The mean nearest-neighbour distance of AlCdSbS4 (I-4) as a function of the pressure

For AlCdSbS4 (I-4), the aim is a mean nearest-neighbour distance of 2.3522 Å, within 0.0020 Å, and the quantity to be varied is the pressure. The calculations were carried out at the PBEsol level in Quantum ESPRESSO 7.5. Calculations are, however, available only at 0, 1.5, 3, 4.5 and 6 GPa, so the answer must be drawn from these settings alone.

The calculation at 0 GPa returns 2.3620 Å. 3 GPa is the setting taken next. The reasoning is straightforward: the value is at present too high, and pressure usually brings the atoms closer together. At 3 GPa the calculation gives 2.3420 Å. Drawing a straight line through the two most recent results, one expects the target at roughly 1.5 GPa. At 1.5 GPa, the nearest available setting, the value is 2.3514 Å. As this is within the tolerance of the target, the search is complete, having required three runs in all.

A complete record of the runs, in the order made, is given in the table below.

```
pressure (GPa)	mean nearest-neighbour distance (Å)
0	2.3620
3	2.3420
1.5	2.3514
```